Tuning the birefringence of Mg2AlAgSe4 (I-42m) by biaxial strain in the (001) plane

The biaxial strain in the (001) plane that brings the birefringence of Mg2AlAgSe4 (I-42m) to -0.067 ± 0.002 is sought, using r2SCAN in the unnamed plane-wave code. Runs are possible only at 0, +0.8, +1.6 and +2.4 %.

Run 1 is at 0 %: -0.056. The first run already used a setting at the end of the range, and its value came out too high. That leaves only the settings on one side of it, so the next run uses +1.6 %. It gives -0.072. A straight line through the last two runs reaches the target near +1.10 %. The nearest available setting, +0.8 %, gives -0.064. Look at +0.8 % and +1.6 %. No other setting lies between them. The target of -0.067 falls between their results. But both results miss the tolerance. So the search ends with +0.8 % as the closest, at -0.064. Drawing a straight line between the two results gives about +1.10 %.